Here we search among 14 silicon-doped crystals for one with a maximum gap near the Fermi level of 0.52 eV, within 0.09 eV. Each candidate is calculated in turn with PBEsol in the unnamed code.

For each candidate, the distance to the site's neighbours is available from previous calculations and is listed below.

```
candidate    crystal structure                             defect  mean distance to neighbours (Å)
BiSb3Br4O4                   –  Si-doped, sheet, cell of 24 atoms                           1.7182
AlGa3SbAsP2               Aem2         Si-doped, cell of 32 atoms                           2.3417
GeS2                     I-42d         Si-doped, cell of 48 atoms                           2.1386
GaAl3As4                  Amm2         Si-doped, cell of 64 atoms                           2.3984
Ga5As3P2                   R3m         Si-doped, cell of 40 atoms                           2.3746
Na7Al3O8                   P-1         Si-doped, cell of 36 atoms                           1.6602
AlGa5P6                   C222         Si-doped, cell of 24 atoms                           2.3840
Ga4CdO7                   C2/c         Si-doped, cell of 24 atoms                           1.6594
Ga3In4AsP6                  Cm         Si-doped, cell of 28 atoms                           2.4783
In2S3                     R-3c         Si-doped, cell of 30 atoms                           2.4029
Ga2Te3                  I4_1md         Si-doped, cell of 30 atoms                           2.5794
MgAlInO4                   R3m         Si-doped, cell of 28 atoms                           1.7693
Al2GaIn2P5                 R3m         Si-doped, cell of 40 atoms                           2.2857
AlGa3O6                     Cm         Si-doped, cell of 30 atoms                           1.6630
```

For silicon-doped crystals, earlier results suggest that the maximum gap near the Fermi level is mostly smaller where the distance to the site's neighbours is larger. We let this guide the search. Our first choice is Si-doped Na7Al3O8. Its maximum gap near the Fermi level is 2.55 eV. That is too high, so next comes a crystal with a larger distance to the site's neighbours: Si-doped Ga3In4AsP6, whose distance to the site's neighbours is 2.4783 Å. It gives 0.73 eV. Going by a linear estimate through the last two results, the target lies at a distance to the site's neighbours near 2.5727 Å. Among the remaining crystals, Si-doped Ga2Te3 is closest with 2.5794 Å, and it gives 0.47 eV. The value agrees with the target within the tolerance, and the search is complete after three runs.